The question was which of 16 crystals that contain antimony has a shear modulus of 81.11 GPa, within 3.00 GPa. We calculated the shear modulus for one candidate at a time with MACE-MPA-0 in MACE.

Earlier calculations had given the volume per atom for every candidate, as shown in the following table.

\begin{tabular}{lrr}
\hline
candidate & structure & volume per atom (Å³) \\
\hline
BaSrSb4O12 & P2/m & 15.7 \\
GaIn3SbN3 & Pmm2 & 18.1 \\
NaLi3Nb2Sb2O12 & R3 & 11.3 \\
TlSn2SbO6 & Amm2 & 14.5 \\
Hf4CoIr3Sb4 & P-43m & 20.5 \\
EuCd2SbAs & P3m1 & 27.9 \\
Be2GeSnSb4 & I-4 & 27.2 \\
SrCaCd4Sb4 & C2/m & 30.6 \\
MgZnGe2Sb4 & I-4 & 30.8 \\
TaSbO5 & P1 & 14.2 \\
Ga3InSbAs2P & Pmm2 & 25.8 \\
Al8In2SbAs4P5 & Cm & 23.5 \\
Sr2GaSbO6 & P4/mmm & 12.9 \\
Sc5NiSb3 & P6\_3/mcm & 21.3 \\
ZrZn4Sb2As2 & P4/mmm & 22.8 \\
Sc5PtSb3 & P6\_3/mcm & 21.7 \\
\hline
\end{tabular}

Earlier results had shown that, for crystals that contain antimony, the volume per atom and shear modulus mostly move in opposite directions, a larger volume per atom going with a lower shear modulus. This informed the choice.

For ZrZn4Sb2As2, the first candidate, the result was 17.93 GPa.

The result fell short of the target, so we went to NaLi3Nb2Sb2O12, whose volume per atom of 11.3 Å³ is smaller. It gave 85.33 GPa.

Following a straight line through the last two points, we aimed for a volume per atom of about 12.0 Å³. The nearest remaining crystal, Sr2GaSbO6 at 12.9 Å³, gave 85.96 GPa.

For Sr2GaSbO6, the value moved away from the target, which showed that the volume per atom was not the only factor. We carried on with the search. Since the result was too high, we chose TaSbO5, with a larger volume per atom (14.2 Å³). Its result was 81.17 GPa.

It was within the tolerance, so this crystal was the one sought and the search stopped.